**Searching crystals of three elements for a target mean nearest-neighbour distance**

We search 14 crystals of three elements for a mean nearest-neighbour distance of 2.1910 Å, with a tolerance of 0.0300 Å, calculating one candidate at a time with SevenNet-0 in SevenNet 0.13.0.

The table below lists the mean atomic mass of each candidate, which is already known.

| candidate | mean atomic mass (u) |
|---|---|
| Ga3AsN2 (Imm2) | 52.02 |
| MgZnO2 (I4_1/amd) | 30.42 |
| Ge3Te2Se (I4/mmm) | 92.01 |
| ZrSiS4 (I4_1/amd) | 41.26 |
| Cr2MoO9 (Cmmm) | 28.66 |
| Cd3TeS2 (P3m1) | 88.16 |
| BaInF3 (cubic perovskite) | 61.83 |
| Ga6AsN5 (P31m) | 46.94 |
| WMoC2 (Pmm2) | 75.95 |
| NaMnCl3 (R-3) | 36.86 |
| Mn3CoB4 (Pm) | 33.37 |
| Lu2MgO4 (I4/mmm) | 62.61 |
| Nb4Co7Cu (P2/m) | 70.64 |
| MgZn5O6 (Cm) | 37.27 |

Previous work on crystals of three elements shows that a higher mean atomic mass mostly comes with a larger mean nearest-neighbour distance, which gives us a sensible order in which to try the candidates.

1. Our first candidate, BaInF3, gives 2.6071 Å.
2. The value lies above the target, and the next choice is therefore Mn3CoB4, with a lower mean atomic mass of 33.37 u. Its result is 1.9590 Å.
3. From a straight line through the two most recent results, we need a mean atomic mass of about 43.56 u. ZrSiS4, with 41.26 u, is the closest of the remaining candidates and gives 2.2143 Å.

As this falls within the tolerance, the search ends with this crystal, after three runs in total.